Finding the share of Ga replaced by In at which Ga6As5P (Cm) reaches a given lattice parameter b

We wish to determine the share of Ga replaced by In for which Ga6As5P (Cm) has a lattice parameter b of 11.986 Å, allowing a tolerance of 0.050 Å. Each trial is a calculation with PBEsol, carried out in SIESTA. The admissible settings for a run are 0, 16.7, 50, 83.3 and 100 %. No other values can be treated.

We begin at 83.3 %, which yields 12.785 Å. The result lies above the target. To learn in which direction to move, we make a second run at 50 % and obtain 12.479 Å. The last step went in the right direction but not far enough, so we go further, to 16.7 %. This gives 12.170 Å. The change was in the right sense but too small. The next run is therefore made further on, at 0 %, and gives 12.015 Å. The result is within the tolerance, so the target of 11.986 Å is met and no further runs are needed.